### Screening crystals that contain aluminium for a target band gap

Which of 15 crystals that contain aluminium has a band gap within 0.20 eV of 2.13 eV? Candidates are calculated one by one with G0W0@PBE in VASP. Before the present calculations, each structure was relaxed with r2SCAN. For each candidate, the mean atomic mass is available in advance:

<table>
<tr><th>candidate</th><th>structure</th><th>mean atomic mass (u)</th></tr>
<tr><td>Al2InAsP2</td><td>Cm</td><td>50.9</td></tr>
<tr><td>AlInAs2</td><td>R3m</td><td>72.9</td></tr>
<tr><td>Al2AsP</td><td>Pm</td><td>40.0</td></tr>
<tr><td>GaAlSb2</td><td>R3m</td><td>85.1</td></tr>
<tr><td>Ga3AlAs4</td><td>P3m1</td><td>67.0</td></tr>
<tr><td>CaHfAl2O6</td><td>R32</td><td>36.9</td></tr>
<tr><td>AlGaBN3</td><td>P3m1</td><td>24.9</td></tr>
<tr><td>GaAlAs2</td><td>R3m</td><td>61.6</td></tr>
<tr><td>Al3GaSbAs2P</td><td>Pm</td><td>56.7</td></tr>
<tr><td>Al4SbP3</td><td>Cm</td><td>40.3</td></tr>
<tr><td>LaAlPbO4</td><td>I4mm</td><td>62.4</td></tr>
<tr><td>YScAl2O6</td><td>P-3m1</td><td>28.4</td></tr>
<tr><td>SrTiAl2O6</td><td>R32</td><td>28.5</td></tr>
<tr><td>GaAlN2</td><td>P-4m2</td><td>31.2</td></tr>
<tr><td>Al2Ga3InP6</td><td>P3m1</td><td>47.0</td></tr>
</table>

The candidates are crystals that contain aluminium. For such crystals that contain aluminium, earlier results link a higher mean atomic mass with a smaller band gap in most cases. The choice relies on this link.

For the first candidate, SrTiAl2O6, the band gap comes out as 3.38 eV. The value exceeds the target, so the search moves to a higher mean atomic mass. Al4SbP3, at 40.3 u, gives 1.44 eV. On a linear estimate, the target corresponds to a mean atomic mass of about 36.1 u. Among the candidates not yet tried, CaHfAl2O6 is closest with 36.9 u. Its result is 5.69 eV. Since the value is above the target, a crystal with a higher mean atomic mass is chosen next. This is Al2AsP (40.0 u), which gives 2.03 eV. This crystal is the one that was looked for, and the search ends here.